Finding a crystal with the right ionisation energy among films that contain tellurium

The task is to find, among 11 films that contain tellurium, a crystal with an ionisation energy of 5.28 eV, to within 0.05 eV, calculating one candidate at a time with PBE in GPAW 26.7.0 with local orbitals. The earlier calculations give us the band gap of every candidate, as the table shows:

```
candidate         crystal structure    film  band gap (eV)
GeTe(11-20)                     R3m  10.6 Å          0.746
BeCdHgTe3(11-20)               P3m1   4.5 Å          2.044
CdTe(10-10)                wurtzite  16.2 Å          1.114
ZnCdTe2(11-20)                 P3m1   4.5 Å          2.637
MgTe(110)               zinc blende   6.9 Å          2.313
SnPbTeS(11-20)                  R3m   6.6 Å          0.492
Cd3Te2Se(11-20)                P3m1   6.9 Å          1.484
ZnTe(110)               zinc blende   4.4 Å          2.458
SnPb3Te3Se(110)              P4/mmm   6.4 Å          0.949
PtTeSe(11-20)                 P-3m1   3.9 Å          0.281
GeSnTeS(11-20)                  R3m   4.2 Å          1.089
```

For films that contain tellurium, earlier results show that the band gap and the ionisation energy mostly rise together, with a larger band gap going along with a higher ionisation energy, and that guides the search.

The first calculation is for GeSnTeS(11-20), and the result is 4.69 eV.

The value is too low. The next choice is therefore BeCdHgTe3(11-20), which has a larger band gap of 2.044 eV, and its result is 5.35 eV.

We're above the target, so we pick Cd3Te2Se(11-20), whose band gap of 1.484 eV is smaller. That gives 5.39 eV.

For Cd3Te2Se(11-20) the rule of thumb fails, and the result drifts away from the target. So the band gap isn't everything, and we carry on. We're above the target, so we pick CdTe(10-10), whose band gap of 1.114 eV is smaller. That gives 5.29 eV.

That settles it: this crystal is the one we were looking for.